# Tuning the density of HfTi3C2N2 (Pmmm) by biaxial strain in the (001) plane

I want to find the biaxial strain in the (001) plane at which HfTi3C2N2 (Pmmm) has a density of 7.599 g/cm³, within 0.010 g/cm³. For this, I run PBEsol calculations in SIESTA. My calculations are restricted to the settings -1, -0.5, 0, +0.5 and +1 %, so I cannot evaluate any value in between.

My first calculation is at 0 %, with a result of 7.543 g/cm³. The last run left the value too low. Given that stretching a crystal usually lowers its density, the next setting should be -1 %. With it I get 7.653 g/cm³. I estimate the target at about -0.51 % with a straight line through the previous two runs. Running at -0.5 %, the nearest setting, I obtain 7.598 g/cm³. With this the target is met, and I close the search after three runs.